## Which of the crystals that contain silver has the required Young's modulus?

We are given 12 crystals that contain silver and wish to find one whose Young's modulus lies within 2.0 GPa of 76.0 GPa. The Young's modulus is computed for a single candidate at a time, with SevenNet-0 in SevenNet. The following table lists the volume per atom of the candidates, as found in earlier calculations.

| candidate | volume per atom (Å³) |
|---|---|
| ZnAg2PbS4 (I-42m) | 24.34 |
| Al4NiAg3 (R-3m) | 15.79 |
| Zn3AlAg3Sn (Pm) | 18.25 |
| Cu3Ag6Pd3Sn4 (Cm) | 17.32 |
| Cu2AgPt (C2/m) | 14.54 |
| LiAgS (I4/mmm) | 23.30 |
| YTlAgAuO4 (P3m1) | 17.16 |
| CuAg5Sn2 (Pm) | 18.67 |
| VAg3 (Cu3Au type) | 17.24 |
| Ag2Au2SeO (Amm2) | 21.55 |
| CuAg11Sn4 (Pm) | 19.11 |
| HfAg3 (Cu3Au type) | 18.61 |

For crystals that contain silver, earlier results indicate that the Young's modulus is mostly lower where the volume per atom is larger. We let this steer the search.

For the first candidate, YTlAgAuO4, we obtain a Young's modulus of 54.4 GPa. Since the value is too low, we choose Cu2AgPt, with a smaller volume per atom of 14.54 Å³, and obtain 102.0 GPa. From a linear estimate, a volume per atom of about 15.97 Å³ should hit the target. Of the remaining crystals, Al4NiAg3 is closest at 15.79 Å³, and its result is 75.6 GPa. This is the crystal that meets the target of 76.0 GPa, and we stop after three runs.